**Pressure required for a target minimum direct gap in ZnSnO2 (P4mm)**

For ZnSnO2 (P4mm), the pressure that gives a minimum direct gap of 1.53 eV within 0.03 eV is determined with PBE+D3(BJ), using VASP. Runs are restricted to 0, 2, 4 and 6 GPa.

The initial calculation is performed at 6 GPa and yields 1.23 eV.

4 GPa was chosen next and gave 1.36 eV. It was selected because the first run, made at an extreme setting, gave a value that was too low, which leaves only the settings on one side.

A linear estimate from the last two runs places the target at about 1.4 GPa. The run is made at 2 GPa, the nearest available setting, and gives 1.54 eV.

The target of 1.53 eV is thereby met within the tolerance. No further runs are needed.